# Finding the strain along [0001] under uniaxial stress at which BaTiO3 (P6_3/mmc) reaches a target density

This search varies the strain along [0001] under uniaxial stress for BaTiO3 (P6_3/mmc) until its density comes within 0.01 g/cm³ of 5.69 g/cm³. Each run uses PBE in the unnamed plane-wave code. Runs are possible only at -2, -1, 0, +1 and +2 %.

We start at 0 % and get 5.75 g/cm³. Because stretching a crystal usually lowers its density, a value that is too high calls for a step toward +1 %. That run yields 5.72 g/cm³. A linear estimate places the target at about +2.0 %. Since +2 % is the nearest available setting, the next run uses it and gives 5.69 g/cm³. The result is close enough to the target of 5.69 g/cm³. The search stops here.

All runs described above appear here in the order of their execution.

```
strain (%)  density (g/cm³)
0                      5.75
1                      5.72
2                      5.69
```